**Finding the pressure that gives Y3ZnTlP4 (P-43m) a chosen band gap**

This section determines the pressure that brings the band gap of Y3ZnTlP4 (P-43m) to 1.378 eV within 0.010 eV. The calculations use HSE06@PBE in GPAW. A relaxation with PBE precedes these calculations and fixes the crystal structures. We can run the calculation only at 0, 1, 2 and 3 GPa.

The search opens with a run at 0 GPa. It yields 1.473 eV. An extreme setting starts the search, and its result exceeds the target. This leaves candidates on one side only. Among them, 2 GPa comes next and gives 1.282 eV.

A straight line through the two latest runs meets the target near 1.0 GPa. The closest setting on offer is 1 GPa. It returns 1.379 eV. The value falls within the tolerance, which concludes the search.